Using PBE in Quantum ESPRESSO, we search for the biaxial strain in the (111) plane that gives SiGe5N8 (F-43m) a band gap of 1.599 eV, within 0.030 eV. Calculations were possible only at 0, +1, +2 and +3 %.

At 0 %, the first calculation gives 1.915 eV. With the first run at an extreme setting and its value too high, every remaining setting lies on one side of it. Of these, we take +1 % next, and it gives 1.780 eV. A linear estimate from the last two runs puts the target near +2.3 %, so we run at +2 %, the closest setting available, and get 1.586 eV. With this result inside the tolerance, we can stop the search.

For reference, every run from this section is collected in the following table, in the order it was carried out.

| strain (%) | band gap (eV) |
|---|---|
| 0 | 1.915 |
| 1 | 1.780 |
| 2 | 1.586 |